Adjusting the biaxial strain in the (010) plane to set the strain normal to the plane of TiNiPt2Si4 (Pm)

For TiNiPt2Si4 (Pm), the goal is a strain normal to the plane of 1.2 % within 0.3 %, and PBE calculations in CP2K are used to find the biaxial strain in the (010) plane that achieves it. Only the settings -2, -1, +1 and +2 % were available for the calculations, and any answer must be drawn from them.

The first run, at -2 %, gives 2.6 %. The value so far was too high. Because a crystal that is stretched in a plane usually gets thinner across it, the next run used +1 %, which gave -1.3 %.

A linear estimate from the last two runs points to about -0.9 %, so we run at -1 %, the closest available setting, and obtain 1.3 %. This meets the target of 1.2 % within the tolerance, and the search stops.